A search was made for the biaxial strain in the (100) plane at which the in-plane stress of NiRu2 (P4/nmm) equals 4.9 GPa to within 0.9 GPa, using PET-MAD-S 1.6 as implemented in UPET. Only the settings -2, -1, +1 and +2 % can be examined, as the runs are restricted to these values.

The search begins at -1 %, where the value is -4.7 GPa.

It is known that more stretching needs more tensile stress. As the result so far was too low, the search continued with +2 %, yielding 8.7 GPa.

From the last two runs, a linear estimate puts the target at roughly +1.1 %. The closest setting that can be used is +1 %, where the value is 4.5 GPa.

This is close enough to the target of 4.9 GPa, and the search ended after three runs.

A summary of every run described above, listed in chronological order, is provided in the table below.

| strain (%) | in-plane stress (GPa) |
|---|---|
| -1 | -4.7 |
| 2 | 8.7 |
| 1 | 4.5 |